The aim is to find, among 10 crystals of three elements, one with an effective hole mass of 0.62 mₑ, to within 0.10 mₑ. Candidates are calculated one after another with PBE, using SIESTA. Before these calculations, the structures had been relaxed with PBEsol.

Earlier calculations give the following values of band gap for the candidates.

\begin{tabular}{lrr}
\hline
candidate & structure & band gap (eV) \\
\hline
YAlN2 & P-6m2 & 0.45 \\
Si2SnO6 & C2 & 3.38 \\
Al6Sb5As & Pm & 0.80 \\
Al2In3P5 & R3m & 1.26 \\
Hf3SiO8 & C2/m & 2.69 \\
YAl7N8 & Cmmm & 3.17 \\
HfSi3O8 & C2/m & 3.40 \\
Hg6Si2O7 & C2/m & 1.50 \\
LuAl3O6 & R3 & 5.09 \\
MgRh2O4 & spinel & 1.14 \\
\hline
\end{tabular}

The choice is guided by a trend seen earlier for crystals of three elements. Those with a larger band gap mostly show a larger effective hole mass.

The search begins with Al6Sb5As, whose effective hole mass is 0.19 mₑ.

That is below the target, so the next candidate has a larger band gap: Al2In3P5, at 1.26 eV. It gives 0.25 mₑ.

Since the value lies below the target, we take Hg6Si2O7, whose band gap is larger at 1.50 eV. Its result is 0.67 mₑ.

That matches the target 0.62 mₑ within the tolerance, and the search ends after three runs.